Selecting from crystals of four elements by shear modulus

Among 11 crystals of four elements, one with a shear modulus of 24.75 GPa, within 3.00 GPa, is sought. The shear modulus is obtained with SevenNet-0 in SevenNet, one candidate per run. The mean nearest-neighbour distance of each candidate is known from earlier calculations and is listed below.

| candidate | structure | mean nearest-neighbour distance (Å) |
|---|---|---|
| ZrHfPb2O6 | R3m | 2.131 |
| Ni4Pt4Si7Ge | Pm | 2.365 |
| BaSrRu2O6 | Amm2 | 2.142 |
| Ba2NaRuO6 | Fm-3m | 2.157 |
| Sc2AlGaN4 | Cm | 2.118 |
| VMnZnAl9 | P-6m2 | 2.618 |
| BaTiSO2 | Pm | 2.158 |
| HfCo2Si4Ge | Pm | 2.335 |
| SmMn2AlAs | I4mm | 2.563 |
| SiGeSn2O8 | Cmmm | 1.885 |
| ScAlCu2O4 | P312 | 1.899 |

The candidates are crystals of four elements. For such crystals of four elements, earlier results link a larger mean nearest-neighbour distance with a lower shear modulus in most cases. The choice relies on this link.

The first candidate is SiGeSn2O8, with a shear modulus of 108.67 GPa. Since the value is above the target, a crystal with a larger mean nearest-neighbour distance is chosen next. This is Ni4Pt4Si7Ge (2.365 Å), which gives 36.24 GPa. Above target. Next is SmMn2AlAs, chosen for its larger mean nearest-neighbour distance (2.563 Å), with the result 25.13 GPa. The value falls inside the tolerance. This is the crystal the search was for.